Finding the pressure that gives Ga4C (P-43m) a wanted change in volume per atom

At which pressure does the change in volume per atom of Ga4C (P-43m) reach −2.5 %, within 0.3 %? We answer this with r2SCAN calculations in VASP 6.6.1. Keep in mind that runs can be done at 2, 4, 6 and 8 GPa and nowhere in between.

The search begins at 6 GPa, which gives −6.8 %. The value is too low. With only one run we cannot yet tell which direction raises it, so a second run follows at 2 GPa: −2.6 %. This meets the target within the tolerance, and the search ends.